### Al2GaInN4 (P-42m): determination of the share of Al replaced by Zn required for a specified lattice parameter a

The task is to find the share of Al replaced by Zn at which the lattice parameter a of Al2GaInN4 (P-42m) reaches 4.640 Å, to within 0.002 Å. Calculations with PET-OMat-S in UPET are used to answer it. Calculations can only be run at the following settings: 0, 6.25, 12.5 and 25 %.

The first run, at 0 %, gives 4.596 Å. Because the first setting was at the edge of the range and its value was too low, the remaining settings all lie in one direction. 12.5 % follows and returns 4.621 Å. On a linear estimate the target lies at roughly 22.0 %, so the next run was at 25 %. It gives 4.641 Å. This meets the target of 4.640 Å within tolerance. The search is complete after three runs.